The aim is to find, among 14 films with (11-20) faces, one with an ionisation energy of 4.806 eV, within 0.090 eV. Candidates are calculated one after the other with PBEsol in Quantum ESPRESSO 7.5. Earlier calculations give the band gap of each candidate:

```
candidate	crystal structure	film	band gap (eV)
InCuSeS(11-20)	P3m1	4.0 Å	1.06
Al4GaP5(11-20)	R3m	7.7 Å	1.24
AlInO3(11-20)	R3m	6.5 Å	1.71
Mg3ZnO4(11-20)	R-3m	6.0 Å	1.50
AlN(11-20)	wurtzite	7.8 Å	2.76
AgHF2(11-20)	R-3m	7.4 Å	1.85
GaInS3(11-20)	R3c	12.7 Å	1.43
AlGa4AsP4(11-20)	R3m	3.9 Å	1.78
Zn5Te3Se2(11-20)	R3m	6.3 Å	1.60
Al2GaSb3(11-20)	–	9 Å, Sb at the surface	0.61
CdPbSe2(11-20)	R-3m	6.2 Å	0.24
Ga2InP3(11-20)	P3m1	3.9 Å	1.79
Si(11-20)	R-3	11.7 Å, H-capped	0.48
La2CuAgSi2(11-20)	P-6m2	4.2 Å	0.15
```

For films with (11-20) faces, earlier results link a larger band gap to a higher ionisation energy in most cases. Candidates are chosen with this in mind.

1. The calculation for AlInO3(11-20) comes first and yields 6.570 eV.
2. The value is too high. The candidate La2CuAgSi2(11-20) has a smaller band gap, 0.15 eV, and its result is 3.528 eV.
3. The last two results define a straight line that reaches the target at a band gap of about 0.81 eV. The next candidate, Al2GaSb3(11-20) (0.61 eV), gives 4.782 eV.

With this result inside the tolerance, the crystal is identified and the search is complete after three runs.